The change in volume per atom of LaB6 (Pm-3m) as a function of pressure

At which pressure does the change in volume per atom of LaB6 (Pm-3m) reach -2.975 %, within 0.100 %? We answer this with LDA calculations in CP2K 2026.2. The calculations can be set up for the following settings and no others: 2, 4, 6 and 8 GPa.

The search begins at 2 GPa, with a result of -1.055 %. The first result, taken at an end of the range, was too high. This leaves only one direction open. Running with 4 GPa gives -2.061 %. A straight line through the last two runs reaches the target at about 5.8 GPa. The nearest available setting is 6 GPa, which gives -3.022 %. The value is close enough to the target, so the search ends after three runs.